## CaSi (Cmcm): lattice parameter c against share of Si replaced by Sb

We look for the share of Si replaced by Sb at which CaSi (Cmcm) has a lattice parameter c of 3.9036 Å. A deviation of up to 0.0080 Å is accepted. Each run is a MACE-MPA-0 calculation with MACE. The list of possible settings is fixed: 0, 6.25, 12.5 and 25 %. Runs at other settings are not possible.

Run 1 is at 12.5 % and gives 3.9782 Å. Too high so far. We do not yet know which way to move, so we test 25 %. This gives 4.0652 Å.

A linear estimate from the last two points puts the target near 1.8 %. We run 0 %, the closest setting. It gives 3.9080 Å. This matches 3.9036 Å within the tolerance. No further runs are needed.